Here the aim is to adjust the share of Pb replaced by Mg until the density of PbSe (rock salt) comes within 0.2 g/cm³ of 7.8 g/cm³. Each run is a calculation with PET-OMat-S in UPET. The calculations can be carried out only at the following settings: 0, 25, 50, 75 and 100 %.

To begin with, we try 25 %, and the result is 7.1 g/cm³. Because the value is too low and one run gives no sense of direction, we make a second run, at 50 %. This gives 6.2 g/cm³. If we draw a straight line through the last two runs, it meets the target at roughly 6 %. We therefore take the nearest available setting, 0 %, and obtain 7.9 g/cm³. Since this value is close enough to the target of 7.8 g/cm³, the search is complete. It took three runs.